The question for MgCd2SnO4 (P4mm) is at which pressure its band gap reaches 0.96 eV, within 0.02 eV. I am answering it with HSE03 calculations in the unnamed code. The crystal structures used here had already been relaxed with PBE before I ran these calculations. I have set up calculations at 0, 2.5, 5, 7.5 and 10 GPa only. Settings between these values are not possible.

At 7.5 GPa I get 1.16 eV. The value is too high so far. With only one point the direction is unknown, so next I calculated at 2.5 GPa and got 0.95 eV. That is close enough to the target of 0.96 eV, and the search ends here.